We search 9 crystals of space group R-3m for a mean nearest-neighbour distance of 2.9871 Å, within 0.0300 Å, and calculate the mean nearest-neighbour distance for one candidate at a time with PBE+D3(BJ) in Quantum ESPRESSO.

Each candidate comes with a known mean atomic mass, listed in the table below.

```
candidate  mean atomic mass (u)
GaS                        50.9
LiAsBr4                    66.9
Sb2Se3                     96.1
Bi8Te9                    165.9
LiHF2                      11.5
As8Te9                    102.8
Ca2N                       31.4
Ca2O                       32.1
Sb8Te9                    124.9
```

The choice follows a trend from earlier results. In crystals of space group R-3m, the mean nearest-neighbour distance is mostly larger when the mean atomic mass is higher.

1. The search opens with LiHF2, which gives 1.3642 Å.
2. With the result below the target, we turn to a higher mean atomic mass. The candidate Bi8Te9 has a mean atomic mass of 165.9 u and gives 3.0996 Å.
3. With the result above the target, we turn to a lower mean atomic mass. The candidate Sb8Te9 has a mean atomic mass of 124.9 u and gives 3.0203 Å.
4. A linear estimate from the last two results points to a mean atomic mass of about 107.7 u. As8Te9 comes closest among those left, with 102.8 u, and gives 2.8333 Å.

The search toward the target of 2.9871 Å ends without a match. Based on the results and the rule I follow, the mean atomic mass should lie between 102.8 u and 124.9 u, but none of the candidates I have not yet tried falls there. The closest value belongs to Sb8Te9: 3.0203 Å.